### Search for the pressure that gives RuMo (WC type) the wanted maximum zone-centre phonon frequency without LO shift

The aim is to find the pressure at which RuMo (WC type) has a maximum zone-centre phonon frequency without LO shift of 179.7 cm⁻¹ (within 1.0 cm⁻¹), using PBEsol calculations carried out with the unnamed plane-wave code. Only the settings 0, 2.5, 5 and 7.5 GPa were accessible in the calculations.

The first run, at 0 GPa, gives 164.4 cm⁻¹. Here the opening run sat at a limit of the range and came out too low. The search therefore turns to the remaining side, where 2.5 GPa gives 170.8 cm⁻¹. A straight line through the last two runs reaches the target at about 6.0 GPa. The nearest available setting is 5 GPa, which gives 177.4 cm⁻¹. Since the previous step helped but fell short, 7.5 GPa is tried next and gives 183.8 cm⁻¹. No available setting meets the target. Between the neighbouring settings 5 GPa and 7.5 GPa the results bracket 179.7 cm⁻¹, but both lie outside the tolerance. Linear interpolation gives about 5.9 GPa for the target, and the closest result is that of 5 GPa, at 177.4 cm⁻¹.

Listed in the following table, in the order in which they were carried out, are all runs described above.

| pressure (GPa) | max. phonon at Γ, no LO shift (cm⁻¹) |
|---|---|
| 0 | 164.4 |
| 2.5 | 170.8 |
| 5 | 177.4 |
| 7.5 | 183.8 |